In this part we want to find the pressure at which the mean nearest-neighbour distance of AlNi (CsCl type) reaches 2.474 Å, within 0.002 Å. To answer this we ran calculations with CHGNet 0.3.0 in the chgnet package. The runs were limited to 0, 2.5, 5 and 10 GPa, so no other settings were available to us.

At 0 GPa, the result is 2.500 Å. So far the value is too high. We know that pressure usually brings the atoms closer together, so the next step was 5 GPa, which gave 2.475 Å. This is close enough to 2.474 Å, and we are done after two runs.